### Setting the strain along [100] under uniaxial stress to reach a target density in Cs4LiV2AgO8 (Cm)

At which strain along [100] under uniaxial stress does the density of Cs4LiV2AgO8 (Cm) come to 4.681 g/cm³, within 0.005 g/cm³? We answered this with PBEsol calculations in VASP 6.6.1. Only -3, -1.5, 0, +1.5 and +3 % are available as settings for the runs.

At 0 %, the result is 4.708 g/cm³. The current result is too high. Because stretching a crystal usually lowers its density, the search moved to +3 %, which gave 4.655 g/cm³. From a straight line through the last two results, the target lies at about +1.5 %. At +1.5 %, the closest setting, the value is 4.683 g/cm³. The target was 4.681 g/cm³, and this result is within the tolerance. The search ended after three runs.